Share of S replaced by Se needed to reach a target longitudinal speed of sound in FeCo8S8 (Fm-3m)

We look for the share of S replaced by Se at which the longitudinal speed of sound of FeCo8S8 (Fm-3m) equals 5.1 km/s, allowing a tolerance of 0.1 km/s. The answer comes from calculations with PET-OMat-S in UPET. For this question, results exist at 37.5, 50, 75 and 100 % only.

Run one is made at 100 %. It gives 4.6 km/s. Run one used an extreme setting and fell short of the target. With only one direction left to try, 50 % came next and gave 5.4 km/s. The last two results, joined by a straight line, reach the target at about 69 %. Taking the nearest available setting, 75 %, gives 5.0 km/s. This meets the target within the tolerance, and the search stops after three runs.

Each run mentioned above appears in the table below, listed in the order of execution.

| share replaced (%) | longitudinal speed of sound (km/s) |
|---|---|
| 100 | 4.6 |
| 50 | 5.4 |
| 75 | 5.0 |